This search looks for the biaxial strain in the (0001) plane that gives HfSiC2 (P3m1) a minimum direct gap of 0.93 eV, with a tolerance of 0.01 eV. All runs use WC in SIESTA 5.4.2. The crystal structures were relaxed beforehand with PBE. Runs are available only at -3, -1.5, 0, +1.5 and +3 %.

Starting at 0 % gives a value of 0.88 eV. This is too low, and one run does not show which way to go. A second run at +3 % gives 0.92 eV. This meets the target of 0.93 eV within the tolerance, and the search stops after two runs.